### Looking through crystals that contain gallium for a target formation energy

Among 14 crystals that contain gallium, one with a formation energy of -0.58 eV/atom, within 0.03 eV/atom, is wanted. The calculations are done with PET-MAD-S 1.6 in UPET, candidate by candidate.

The table below lists the mean atomic mass of each candidate, which is already known.

| candidate | mean atomic mass (u) |
|---|---|
| GaIn4As2N3 (R3m) | 72.1 |
| Al4Ga4SbP7 (Pm) | 45.3 |
| AlGa2P3 (P3m1) | 43.2 |
| Ga2SbP (P3m1) | 73.0 |
| Ga2InAg3C3 (P-62m) | 68.2 |
| GaIn3As2P2 (Cm) | 78.2 |
| ZnAl3Ga4 (Cm) | 53.2 |
| Ga4Sb3As2N3 (Cm) | 69.7 |
| GaCu2 (I4/mmm) | 65.6 |
| MgGaIn (I-4m2) | 69.6 |
| AlGa3In4AsN7 (Pm) | 54.3 |
| Ga2In4Sb3P3 (C2) | 88.1 |
| GaP (wurtzite) | 50.3 |
| ScGa2B3N6 (Cm) | 25.1 |

For crystals that contain gallium, a higher mean atomic mass has mostly gone together with a higher formation energy in earlier results, and this helps us decide which candidate to try.

We begin with ZnAl3Ga4. Its formation energy comes out as 0.04 eV/atom. The value lies above the target. We therefore choose a crystal with a lower mean atomic mass, namely ScGa2B3N6 (25.1 u), which gives -0.74 eV/atom. Since the result is below the target, we look for a higher mean atomic mass. AlGa2P3, at 43.2 u, gives -0.59 eV/atom. This result meets the tolerance, so this crystal is the one we wanted.